Selecting among crystals that contain tellurium by band gap

We search 14 crystals that contain tellurium for a band gap of 0.98 eV, allowing 0.04 eV. One candidate at a time is calculated with LDA in GPAW with local orbitals. The structures used here come from an earlier relaxation with r2SCAN.

The table below lists the mean atomic mass of every candidate, known beforehand.

\begin{tabular}{lrr}
\hline
candidate & structure & mean atomic mass (u) \\
\hline
Cd2TeSe & P-4m2 & 108 \\
Ga3In5Te8 & C2 & 113 \\
GeBiSbTe4 & C2/m & 131 \\
Na2HgSnTe2S2 & Fmm2 & 86 \\
HfTiTe4 & Cmmm & 123 \\
Mg2BeCd2HgTe6 & Pm & 104 \\
GeSnBi2Sb2Te8 & C2/m & 134 \\
AlCuTeS & P-4 & 63 \\
Al2Cu2TeSeS2 & P1 & 56 \\
ZnCdTe2 & Cm & 108 \\
Be2TeSe & P-4m2 & 56 \\
Au2HgSnTe2S2 & Fmm2 & 129 \\
Mg3HgTe4 & P-43m & 98 \\
MgHg3Te4 & P-43m & 142 \\
\hline
\end{tabular}

Among crystals that contain tellurium, a higher mean atomic mass mostly goes with a smaller band gap, as earlier results show. The search uses this to pick candidates.

Starting with Al2Cu2TeSeS2, the band gap comes out as 1.06 eV. The result is too high. With a higher mean atomic mass of 86 u, Na2HgSnTe2S2 is next and gives 0.00 eV. The result is too low. With a lower mean atomic mass of 63 u, AlCuTeS is next and gives 1.00 eV. That meets the tolerance. The search ends here after three runs.